In this exercise, the density of 10 crystals of space group P-62m is calculated candidate by candidate with PBE in VASP, until one is found at 4.712 g/cm³ within 0.100 g/cm³. The mean atomic mass of each candidate is already known and is listed below.

| candidate | mean atomic mass (u) |
|---|---|
| Na3GeBH2 | 22 |
| SnF3 | 44 |
| Mg2O | 22 |
| W3N2 | 116 |
| SnF5 | 36 |
| Cd4Se | 106 |
| Ge5Br | 74 |
| La2O3 | 65 |
| Li2S3 | 22 |
| MoH5 | 17 |

The choice is guided by a tendency seen in earlier results for crystals of space group P-62m: a higher mean atomic mass mostly goes with a higher density. We begin with Cd4Se, for which the calculation gives 4.881 g/cm³. As the result is too high, we proceed to Ge5Br, whose mean atomic mass of 74 u is lower. The calculation gives 5.706 g/cm³. Contrary to the guide, the value for Ge5Br departs from the target. The mean atomic mass does not account for everything, and the search is continued. Since the value is too high, the next candidate should have a lower mean atomic mass. We choose La2O3 (65 u), which gives 4.696 g/cm³. This crystal is therefore the one sought, and the search ends here.